We want to find the biaxial strain in the (0001) plane at which NiCuSe2 (P3m1) has an in-plane stress of -2.579 GPa, with a tolerance of 0.300 GPa. To do this, we run PBEsol calculations in VASP 6.6.1 at several settings. The available settings are -2, -1, +1 and +2 %. Any answer therefore has to be one of these values.

At +1 %, the starting point, the calculation yields 1.654 GPa. The result so far is too high. Since more stretching needs more tensile stress, the next setting should lie on the side that corrects this, so we ran -2 %, which gave -3.304 GPa. Since the target falls between what we got at -2 % and at +1 %, the next run is at -1 %, in between. The result is -1.633 GPa. Here the search stops without success. Settings -2 % and -1 % sit next to each other, and their results fall on either side of -2.579 GPa, but neither is close enough. The nearer one is -2 %, which gave -3.304 GPa. Drawing a straight line between the two results puts the target at roughly -1.6 %.

The table below lists every run described above, in the order in which it was made.

| strain (%) | in-plane stress (GPa) |
|---|---|
| 1 | 1.654 |
| -2 | -3.304 |
| -1 | -1.633 |